The target is a change in volume per atom of −8.1 % for GaCuCl4 (Cmmm), with a tolerance of 0.4 %. The setting varied is the pressure. Each run uses rev-vdW-DF2 in CP2K 2026.2. Calculations are available only at 2, 4, 6 and 8 GPa.

Run 1 is at 6 GPa and gives −10.4 %. This is below the target. A second point is needed to see the trend. At 8 GPa the value is −12.5 %. The straight line through the last two points gives 3.8 GPa. The nearest possible setting is 4 GPa. There the value is −8.0 %. The result matches the target of −8.1 % within the tolerance. No further run is needed.